Search over share of W replaced by Fe for a target density in CoNiW2 (Pmmm)

The aim is to find the share of W replaced by Fe that brings the density of CoNiW2 (Pmmm) to 12.60 g/cm³, within 0.20 g/cm³. We answer this with MACE-MPA-0 in MACE. The available settings are limited to 0, 25, 50 and 75 %.

A first run at 25 % gives a value of 13.83 g/cm³.

Since one run alone does not reveal the direction and the value is too high, we try 50 % next and obtain 12.54 g/cm³.

This satisfies the tolerance, and the search concludes.

Interpolating between the runs, we estimate that exactly 12.60 g/cm³ is reached at about 48.8 %.